Task: set the biaxial strain in the (001) plane so that the strain normal to the plane of MgSc2S4 (spinel) is 1.943 %, within 0.400 %. Method: PET-OMat-S. Program: UPET 0.3.1. Only the settings -3, -1.5, +1.5 and +3 % can be computed.

At -3 %, the first run gives 3.612 %. The value is too high. We know that a crystal that is stretched in a plane usually gets thinner across it. So we move to +1.5 %. The result is -2.087 %.

Drawing a straight line through the last two results points to about -1.7 %. The next run is at -1.5 %, the nearest possible. It gives 1.916 %. This is within the tolerance. The search ends.